The task is to identify which of 10 crystals of space group R3 has a minimum optical phonon frequency of 39.98 cm⁻¹ within 4.00 cm⁻¹. Candidates are calculated one after another with r2SCAN, using VASP 6.6.1.

The following table gives the known mean atomic mass of each candidate.

```
candidate	mean atomic mass (u)
Si7Ge	34
Si7Sn	39
Co3PtSi4	61
Ag3SCl	78
Ag3SI	97
Co3IrSi3Ge	66
Ag3SBr	87
Co3IrSi4	60
TiPbBi2O6	77
Co3NiSi4	43
```

Earlier results for crystals of space group R3 show that those with a higher mean atomic mass mostly have a lower minimum optical phonon frequency. This was used to guide the choice of candidates.

1. For TiPbBi2O6, the first candidate, the minimum optical phonon frequency is calculated to be 83.07 cm⁻¹.
2. Since the value is too high, the search moves to a higher mean atomic mass. For Ag3SI, with 97 u, 34.42 cm⁻¹ is obtained.
3. Since the value is too low, the search moves to a lower mean atomic mass. For Ag3SBr, with 87 u, 42.14 cm⁻¹ is obtained.

This crystal is thus the one sought, and no further candidates were calculated. In total, three runs were made.